### Selecting by band gap from a set of crystals that contain tin

We look for a crystal with a band gap of 3.153 eV, give or take 0.200 eV, among 16 crystals that contain tin. The calculations use HSE06 in VASP and are done for one candidate at a time. A relaxation with PBEsol preceded these calculations and provided the crystal structures. The following table gives the known mean atomic mass of each candidate.

```
candidate            structure  mean atomic mass (u)
Mg3ZnSn2O8                R-3m                  36.0
TiPtSn            half-Heusler                 120.6
Cs2SnPbBrCl5            P4/mmm                  84.9
Rb2SnBr4Cl2             I4/mmm                  75.6
Hf2SiSnO8                I-4m2                  52.6
CsRbSnIBr5                Imm2                  95.9
YAuSn             half-Heusler                 134.9
Sc2ZnSnO6                P-6m2                  37.0
Ge2SnSe3                  P3m1                  83.5
ZrSnO3        cubic perovskite                  51.6
ZnCdCu4Sn2S8             P-42m                  57.9
Ca2ZrSnO6                Fm-3m                  38.6
NaLaSn2O6                I-42m                  49.5
CoCu2SnS4                 Fmm2                  54.1
Si3Ge4Sn                  Pmm2                  61.7
Zr2SnPb3O9                  Pm                  71.1
```

We can be guided by a trend seen before in crystals that contain tin: those with a higher mean atomic mass mostly have a smaller band gap.

Starting with Rb2SnBr4Cl2, we find a band gap of 2.490 eV.

Since the value is too low, we look for a lower mean atomic mass. Si3Ge4Sn, at 61.7 u, gives 0.788 eV.

The value for Si3Ge4Sn is further from the target than before. This shows that the mean atomic mass alone does not fix the result, and the search continues. Since the value is too low, we look for a lower mean atomic mass. Mg3ZnSn2O8, at 36.0 u, gives 3.051 eV.

This crystal meets the requirement, and we stop here after three runs.